## Target volume per atom of NaYAsBr (P4/mmm): search over biaxial strain in the (001) plane

The volume per atom of NaYAsBr (P4/mmm) is to reach 24.06 Å³, within 0.06 Å³, by choice of the biaxial strain in the (001) plane. Runs use PBEsol in VASP. The settings open to calculation are -3, -2, -1 and 0 %, and no others.

Starting at 0 % gives 24.42 Å³. So far the result is too high, and because stretching a crystal usually gives it more volume, the search moves to −2 %: 23.62 Å³.

Taking the last two runs as a straight line, the target falls at about −0.9 %. The closest setting available, −1 %, yields 24.02 Å³. This meets the target within the tolerance. The search ends after three runs.